Which of 12 crystals of four elements has a maximum zone-centre phonon frequency without LO shift of 341 cm⁻¹, within 20 cm⁻¹? I worked through them one at a time with PET-OMAD-S calculations in UPET.

I started from the mean atomic mass, which is known for all candidates:

```
candidate           mean atomic mass (u)
V2AlGaO8 (P-1)                      27.2
Mg2PbSe2S (Cmc2_1)                  74.3
Sc2GaInN4 (R-3m)                    41.3
Sr2Zn4InTl (R-3m)                   94.5
LiYAuP2 (Pmmm)                      71.0
Mg2ZnPbTe4 (Cm)                    103.9
Ca6P3Br2Cl (P31m)                   44.1
HfAlTlBi2 (P-4m2)                  165.6
GaInCu2S4 (I-42m)                   55.0
MgZrOs2C4 (P4mm)                    68.0
YScIn4N6 (Cm)                       56.4
LiBe2CdGe (P4/nmm)                  42.0
```

I chose the next candidate using a trend from earlier results: for crystals of four elements, a higher mean atomic mass mostly means a lower maximum zone-centre phonon frequency without LO shift.

The first candidate is Mg2ZnPbTe4, and its maximum zone-centre phonon frequency without LO shift comes out as 257 cm⁻¹.

To bring the value up, Sr2Zn4InTl is chosen for its lower mean atomic mass (94.5 u). Result: 162 cm⁻¹.

That result for Sr2Zn4InTl goes against the trend, so the mean atomic mass alone doesn't decide it. I continued from this point. To bring the value up, LiYAuP2 is chosen for its lower mean atomic mass (71.0 u). Result: 458 cm⁻¹.

A linear estimate from the last two results gives a mean atomic mass of roughly 80.3 u, so I went with Mg2PbSe2S (74.3 u), the closest left, and got 341 cm⁻¹.

That does it: Mg2PbSe2S gives 341 cm⁻¹, close enough to 341 cm⁻¹. It took four runs.